## Which biaxial strain in the (001) plane puts the mean nearest-neighbour distance of SrZr2PbO6 (I-42m) where we want it

To find the biaxial strain in the (001) plane that brings the mean nearest-neighbour distance of SrZr2PbO6 (I-42m) to 2.181 Å (within 0.002 Å), I ran a series of PBEsol calculations with VASP. For this one, runs can be done at -3, -1.5, 0, +1.5 and +3 % and nowhere in between.

At -3 % the result is 2.168 Å. The value so far is too low. Since stretching a crystal usually moves its atoms apart, the next setting to try is -1.5 %, and that gives 2.180 Å. That meets the target within the tolerance, and the search ends here.